For Cd2SeS (Cm), the mean nearest-neighbour distance should come to 2.5783 Å, within 0.0006 Å, and the task is to find the biaxial strain in the (100) plane that does this. Calculations are made with MACE-MPA-0+D3(BJ) in MACE 0.3.16. For reference, the settings that can be run are -1, -0.5, 0, +0.5 and +1 %. Values in between cannot be computed directly.

At 0 % the result is 2.5755 Å.

The value so far is too low. Since stretching a crystal usually moves its atoms apart, the next run moves to +0.5 %, which gives 2.5785 Å.

The result is within the tolerance, so no further runs are needed. The search took two runs in total.

By interpolation, the value would be exactly 2.5783 Å near +0.467 %.